## Matching a wanted effective hole mass within crystals that contain gold

One candidate at a time, HSE06 calculations in the unnamed plane-wave code give the effective hole mass of 9 crystals that contain gold, until one reaches 0.8 mₑ within 0.1 mₑ.

For each candidate, the minimum direct gap is already known from previous calculations:

| candidate | structure | minimum direct gap (eV) |
|---|---|---|
| Ga3AuAs2Se2 | P-4m2 | 0.36 |
| ScAuO2 | R-3m | 2.95 |
| CdAgAuSiS4 | I-4 | 1.73 |
| Zn2AlAuTe4 | I-42m | 1.64 |
| Ca2AuBrO2 | R-3m | 4.07 |
| InAuS2 | I-42d | 0.38 |
| Au3N | ReO3 type | 1.75 |
| ZnAu2SnSe3S | Cm | 0.50 |
| GaInAu2S4 | I-4 | 0.68 |

For crystals that contain gold, previous calculations show a trend: the minimum direct gap and the effective hole mass mostly rise together. A larger minimum direct gap therefore suggests a larger effective hole mass.

For GaInAu2S4, calculated first, the result is 0.3 mₑ.

Since the value falls short of the target, ScAuO2 follows, with a larger minimum direct gap of 2.95 eV. It yields 0.4 mₑ.

The last value is too low. A larger minimum direct gap points to Ca2AuBrO2, at 4.07 eV, which gives 0.8 mₑ.

This crystal is therefore the one sought, and the search ends after three runs.